Which strain along [001] under uniaxial stress brings the volume per atom of NaSr2SiI (P4mm) to 42.4 Å³, give or take 0.1 Å³? Runs with PBEsol in VASP settle it. The available runs cover -2, -1, 0, +1 and +2 % and nothing in between.

A first run at 0 % returns 42.0 Å³. It is known that stretching a crystal usually gives it more volume. With the current value too low, the search moves to +2 % and obtains 42.8 Å³.

A linear estimate based on the last two runs lands at about +1.0 %, so the next run uses +1 %, the nearest available setting. It gives 42.4 Å³. This result falls inside the tolerance, and the search stops here.